**Matching a target mean nearest-neighbour distance within a set of crystals that contain silicon**

The task: find, among 12 crystals that contain silicon, one with a mean nearest-neighbour distance of 2.75 Å, to within 0.03 Å. Each candidate is calculated separately with LDA in the unnamed plane-wave code.

For every candidate, we already know the mean atomic mass:

```
candidate    structure  mean atomic mass (u)
MgSiN2             R3m                 20.10
CrWSi2Ge2         Amm2                 72.88
WSiGe             I4mm                 94.85
VSi2            P6_422                 35.70
Hf2Si3Sn2C3        R3m                 71.47
Si2Te             Cmcm                 61.26
Cd8SiGe2Sn      I4/mmm                 99.28
Mo5Si3          I4/mcm                 70.50
TiCoNiSi6         I4mm                 37.11
La2Mn3AuSi4      P-4m2                 75.19
CoRu3Si8         Pm-3m                 48.90
YNbSiGeO8        I-4m2                 34.21
```

We use a trend from earlier results. In crystals that contain silicon, the mean nearest-neighbour distance is mostly larger when the mean atomic mass is higher. For WSiGe, the first candidate, the mean nearest-neighbour distance is 2.61 Å. Since the result is too low, we choose a crystal with a higher mean atomic mass. This is Cd8SiGe2Sn, at 99.28 u. Its result is 2.74 Å. This crystal meets the target of 2.75 Å. The search ends after two runs.